Matching a wanted minimum direct gap within a set of crystals that contain bismuth

The question is which of 11 crystals that contain bismuth has a minimum direct gap of 4.73 eV, within 0.10 eV. We calculate the minimum direct gap one candidate at a time, with PBE0@PBE in GPAW. Before these calculations, the structures had been relaxed with a different method, PBEsol.

The following table shows the mean atomic mass, which is known for every candidate.

<table>
<tr><th>candidate</th><th>structure</th><th>mean atomic mass (u)</th></tr>
<tr><td>LiBiO3</td><td>R3c</td><td>52.8</td></tr>
<tr><td>LiBiTeSe</td><td>Pmn2_1</td><td>105.6</td></tr>
<tr><td>TaBiO4</td><td>Pmn2_1</td><td>75.7</td></tr>
<tr><td>Ca2NbBiO6</td><td>Pmm2</td><td>47.8</td></tr>
<tr><td>TaNbBi2O8</td><td>Pm</td><td>68.3</td></tr>
<tr><td>AuBiP2O7</td><td>C2</td><td>52.7</td></tr>
<tr><td>LiMg14BiO16</td><td>P4/mmm</td><td>25.4</td></tr>
<tr><td>AgBiSCl2</td><td>Cmcm</td><td>84.0</td></tr>
<tr><td>Li3Bi</td><td>Fm-3m</td><td>57.4</td></tr>
<tr><td>LiBiO3</td><td>R-3</td><td>52.8</td></tr>
<tr><td>BiS2</td><td>C2/m</td><td>91.0</td></tr>
</table>

For crystals that contain bismuth, earlier results suggest that where the mean atomic mass is higher, the minimum direct gap is mostly smaller. That points us toward the next candidate.

For AuBiP2O7, the first candidate, the minimum direct gap is 5.28 eV.

The result exceeds the target. Next comes TaNbBi2O8, with a higher mean atomic mass of 68.3 u, and it gives 4.75 eV.

So this is the crystal in question, and no further candidates need to be checked.